Target: a density of 8.038 g/cm³, within 0.200 g/cm³. Candidates: 12 crystals of space group P-62m. Method: PET-OMat-S in UPET, one candidate per run. Known beforehand for all candidates is the mean atomic mass, given here:

```
candidate,mean atomic mass (u)
Ni6Si2C,47
Li6CoBi2,58
La3TiO6,56
CoSiGe,53
HfTiSi,85
GaAg2,95
TiAgGe,76
PdMoGe,92
Ti3V3Si2Ge,47
NbMnB,53
Na5AgTe3,67
YInPt,133
```

Among crystals of space group P-62m, a higher mean atomic mass has mostly gone with a higher density in earlier results. The search uses this as a guide. The first candidate is YInPt. Its density comes out as 10.045 g/cm³. Since the value is above the target, the search moves to a lower mean atomic mass. PdMoGe, at 92 u, yields 9.852 g/cm³. The result exceeds the target. Next comes TiAgGe, whose mean atomic mass is lower at 76 u. Result: 7.428 g/cm³. Linear estimate from the last two results: a mean atomic mass of about 80 u. The closest remaining candidate is HfTiSi, at 85 u. Result: 8.151 g/cm³. The search ends with this crystal.